The question addressed here is what share of Ru replaced by Mn gives Ru4Si3Ge (R3) a distance to the site's neighbours of 2.7248 Å, within 0.0020 Å. It is answered by a sequence of MACE-MPA-0 calculations in MACE. Calculations are available only at the following settings: 0, 6.25, 12.5 and 25 %.

The initial setting is 25 %, and the corresponding result is 2.6912 Å. At the extreme setting used first, the value was too low. This leaves only the settings on one side to be tried. The run at 6.25 % gives 2.7002 Å.

Although the last step brought the value closer to the target, it was insufficient, and a run at 0 %, further along, follows. It yields 2.7245 Å. The deviation from the target is within the tolerance, and the search stops here.